Question: which of 17 crystals that contain indium reaches a maximum zone-centre phonon frequency without LO shift of 408 cm⁻¹, within 20 cm⁻¹? I answer it one calculation at a time, with PET-MAD-S 1.6+D3(BJ) in UPET 0.3.1.

I start from the bulk moduli calculated earlier for each candidate.

```
candidate            bulk modulus (GPa)
Ga3In2SbAs4 (I-4m2)                58.5
AlGaInP3 (P3m1)                    76.1
Al2GaIn2P5 (R3m)                   75.2
In8Te3Se3S2 (Pm)                   27.6
In3SbAsP (Cm)                      55.5
ScInN2 (Pna2_1)                   133.7
AlIn7S8 (Cm)                       33.9
Ga3In3Sb2As4 (Cm)                  56.0
InSbSe3 (R3m)                      39.5
AlGaInN3 (P3m1)                   180.4
In2SeS (P6_3mc)                    31.4
AlIn5P6 (Pm)                       68.9
LiIn3P2Te2 (P-4m2)                 42.2
ScAlInN3 (Cm)                     158.2
NbInF8 (Amm2)                      46.3
Al2InBi3 (I-4m2)                   43.9
Y6AlInN8 (C2/m)                   163.8
```

Among crystals that contain indium, a higher bulk modulus has mostly gone with a higher maximum zone-centre phonon frequency without LO shift in earlier results. This guides my choice.

1. Ga3In3Sb2As4 comes first. It gives 247 cm⁻¹.
2. Too low a result was obtained, and the next candidate, AlGaInP3, was picked for its higher bulk modulus of 76.1 GPa. Its result is 441 cm⁻¹.
3. A linear estimate gives a bulk modulus of about 72.7 GPa. Among the remaining candidates, Al2GaIn2P5 is closest with 75.2 GPa. It gives 462 cm⁻¹.
4. Al2GaIn2P5 went the wrong way, contrary to the rule of thumb. The bulk modulus does not decide everything. The search goes on. Because the last result is too high, the search moves to a crystal with a lower bulk modulus, namely Ga3In2SbAs4 (58.5 GPa). The result is 262 cm⁻¹.
5. The last two results, joined by a straight line, point to a bulk modulus of about 70.7 GPa. I pick AlIn5P6, at 68.9 GPa, and get 417 cm⁻¹.

This is the crystal I was looking for.